Finding a chosen lattice parameter a among crystals with the rock-salt structure that contain nitrogen

Which of these 9 crystals with the rock-salt structure that contain nitrogen has a lattice parameter a of 4.06 Å, within 0.03 Å? The lattice parameter a is calculated with LDA in VASP, one candidate at a time.

For every candidate, the mean atomic mass is known in advance. Here it is:

```
candidate	mean atomic mass (u)
BN	12.41
ZrN	52.62
AlN	20.49
HfN	96.25
CeN	77.06
TaN	97.48
GaN	41.87
VN	32.47
LuN	94.49
```

As a guide, earlier results show that crystals with the rock-salt structure that contain nitrogen with a higher mean atomic mass mostly have a larger lattice parameter a.

1. The search starts with LuN, which gives 4.67 Å.
2. To bring the value down, a crystal with a lower mean atomic mass is needed. ZrN, with a mean atomic mass of 52.62 u, gives 4.53 Å.
3. That is above the target. Next comes BN, with a lower mean atomic mass of 12.41 u, and it gives 3.46 Å.
4. A linear estimate from the last two results points to a mean atomic mass of about 34.96 u. VN, at 32.47 u, is the nearest of those left, and its result is 4.05 Å.

This is the crystal that was being looked for, so the search ends here.